At what pressure does AlAs (zinc blende) reach a longitudinal speed of sound of 6.053 km/s, within 0.020 km/s? To find out, I run calculations with PBEsol in Quantum ESPRESSO. Runs are possible only at the following settings: 0, 1.5, 3, 4.5 and 6 GPa.

I start at 0 GPa, which gives 5.819 km/s. The value from the first run, taken at an end of the range, was too low. The settings left to try all lie on the same side of it. Of these, 3 GPa is next, with a result of 5.991 km/s. A linear estimate from the last two points puts the target near 4.1 GPa. I run at 4.5 GPa, the closest setting, and get 6.066 km/s. That is close enough to the target of 6.053 km/s, and the search stops after three runs.